Which of 14 crystals of space group P4/mmm has a volume per atom of 28.9 Å³, within 0.7 Å³? We calculate the volume per atom for one candidate at a time, with PBE in VASP.

The table gives the known mean atomic mass of each candidate.

| candidate | mean atomic mass (u) |
|---|---|
| SnPb3S4 | 108.57 |
| LiLaSn2O6 | 47.93 |
| BaSrTa2O6 | 68.28 |
| SnPbSe2 | 120.96 |
| Mn2TeSe | 79.11 |
| Co3Pt2W5 | 148.62 |
| LuSc2AlO6 | 38.79 |
| CaSnSO2 | 44.57 |
| InCu2Sb | 90.92 |
| MnNi2Mo | 67.07 |
| SrZrTi2O6 | 37.06 |
| Tm4Al16Fe3 | 55.43 |
| HfAlNi6 | 69.70 |
| Cs2SnPbBr6 | 107.12 |

For crystals of space group P4/mmm, earlier results link the two properties: when the mean atomic mass is higher, the volume per atom is mostly larger. We choose candidates with this in mind. First we calculate BaSrTa2O6. We get 13.8 Å³. This is too low. So we pick a crystal with a higher mean atomic mass: SnPbSe2, with 120.96 u. It gives 28.8 Å³. That matches the target of 28.9 Å³, and we stop here after two runs.